### Search over pressure for a target volume per atom in MgTiO3 (R-3)

The task is to find the pressure at which the volume per atom of MgTiO3 (R-3) reaches 9.91 Å³, within 0.03 Å³, using PBEsol calculations in VASP. Only the settings 0, 2.5, 5 and 10 GPa were available for the runs.

Starting at 0 GPa, the calculation gives 10.20 Å³. The value so far is too high. Since pressure lowers the volume per atom, the next setting is 5 GPa, which gives 9.92 Å³. With 9.92 Å³ at 5 GPa, the target is met after two runs.